Which of 10 crystals of space group Imm2 has a shear modulus of 14 GPa, within 1 GPa? To answer this, I calculated the shear modulus of one candidate after another with PBEsol in VASP 6.6.1. The mean nearest-neighbour distance of each candidate is known from earlier calculations and is listed below.

\begin{tabular}{lr}
\hline
candidate & mean nearest-neighbour distance (Å) \\
\hline
AlGa2In2As5 & 2.50 \\
Hg3Te2Se & 2.72 \\
MgCd2S3 & 2.47 \\
AlB2As3 & 2.14 \\
Al2InP3 & 2.39 \\
Si5Sn & 2.38 \\
Al2GaAsP2 & 2.39 \\
Na5LiS3 & 2.69 \\
Cd3SeS2 & 2.54 \\
Mg4H3F5 & 1.96 \\
\hline
\end{tabular}

Among crystals of space group Imm2, a larger mean nearest-neighbour distance has mostly gone with a lower shear modulus in earlier results, and I chose candidates accordingly. The first candidate is AlB2As3, whose shear modulus comes out as 77 GPa. The value is above the target. Moving to a larger mean nearest-neighbour distance, I calculated Na5LiS3, whose mean nearest-neighbour distance is 2.69 Å, and found 15 GPa. The search therefore ends here, with this crystal as the one sought.